## Finding the share of Nb replaced by Ta that gives NbVN2 (P3m1) a target density of states near the Fermi level

Goal: a density of states near the Fermi level of 0.562 states/eV per atom (tolerance 0.004 states/eV per atom) for NbVN2 (P3m1), by adjusting the share of Nb replaced by Ta. Method: PBEsol in Quantum ESPRESSO. My runs are restricted to a fixed set of settings, namely 0, 33.3, 66.7 and 100 %.

I began with a run at 66.7 %, which gave 0.532 states/eV per atom.

The value is below the target. To find the direction, I tried 33.3 %, which gave 0.560 states/eV per atom.

The result lies within the tolerance of the target, so no further runs are needed.